Which share of Al replaced by In gives Al3Ni (R-3m) the required lattice parameter c

The task is to find the share of Al replaced by In at which the lattice parameter c of Al3Ni (R-3m) reaches 8.76 Å, within 0.03 Å. PBE calculations in VASP 6.6.1 provide the answer. The setup permits calculations at 0, 33.3, 50, 83.3 and 100 % and at no other settings.

A first calculation at 100 % returns 8.95 Å. The search opens at the extreme end of the range, and the result there is too high. That leaves settings on one side only. We run 83.3 % next and obtain 8.84 Å. Progress is in the right direction but insufficient, so we push on to 50 %. This gives 8.74 Å. That result meets the tolerance, and the search ends after three runs.